**Among crystals of space group P-4m2: a crystal with a specified maximum zone-centre phonon frequency without LO shift**

The aim is to find, among 9 crystals of space group P-4m2, one with a maximum zone-centre phonon frequency without LO shift of 388.4 cm⁻¹, to within 20.0 cm⁻¹. The maximum zone-centre phonon frequency without LO shift is calculated with MACE-MPA-0 in MACE 0.3.16, one candidate at a time. Earlier calculations supply the mean nearest-neighbour distance for the candidates, tabulated here.

| candidate | mean nearest-neighbour distance (Å) |
|---|---|
| GaSbP2 | 2.460 |
| NbSi3C4 | 1.920 |
| Mn2Ni3Rh3 | 2.602 |
| Sc2AlInN4 | 2.049 |
| RbTaCuN2 | 2.253 |
| TiAlN2 | 1.924 |
| Al2Co2CuIr | 2.446 |
| TaSiC2 | 1.947 |
| Mn2Co3Pt3 | 2.621 |

For crystals of space group P-4m2, earlier data link a larger mean nearest-neighbour distance to a lower maximum zone-centre phonon frequency without LO shift in most cases, and this steers the selection.

First comes Sc2AlInN4. Its maximum zone-centre phonon frequency without LO shift is 657.9 cm⁻¹. That is too high. The next candidate has a larger mean nearest-neighbour distance: GaSbP2 (2.460 Å), which gives 261.6 cm⁻¹. The straight line through the two latest results meets the target at a mean nearest-neighbour distance near 2.328 Å. The next candidate, RbTaCuN2 (2.253 Å), returns 387.9 cm⁻¹. The search ends with this crystal, which meets the target after three runs.